**Finding a crystal with the right formation energy among crystals of space group C2/m**

Our goal is to find, among 8 crystals of space group C2/m, a crystal with a formation energy of -1.2024 eV/atom, to within 0.0700 eV/atom. The formation energy is calculated with r2SCAN in VASP, one candidate at a time. Each candidate's volume per atom is already known from earlier calculations, and the table collects them:

| candidate | volume per atom (Å³) |
|---|---|
| Zr5Hf2N7 | 11.907 |
| Sn5PbTe6 | 32.804 |
| Ge8Te3Se2S3 | 23.672 |
| Ta6WB7 | 11.894 |
| Pb6Te3Se2S | 31.542 |
| NaCu7O4 | 13.603 |
| Ti4NbN5 | 9.778 |
| ZrHfN2 | 11.782 |

Among crystals of space group C2/m, earlier results show that a larger volume per atom mostly comes with a higher formation energy. This guides which candidate we try next. Our first choice is ZrHfN2, and we get -1.9962 eV/atom. This is below the target. The next crystal is Ge8Te3Se2S3, whose volume per atom of 23.672 Å³ is larger. It gives -0.0668 eV/atom. The result exceeds the target. The next choice, Ta6WB7, has a smaller volume per atom of 11.894 Å³ and gives -0.6416 eV/atom. After three runs, the picture is this. Based on our results and the rule behind the search, the wanted crystal should have a volume per atom between 11.782 Å³ and 11.894 Å³. When we check the untried candidates, not one of them has a volume per atom in that interval. So we close the search without finding it. For reference, the closest value we saw was Ta6WB7's, -0.6416 eV/atom.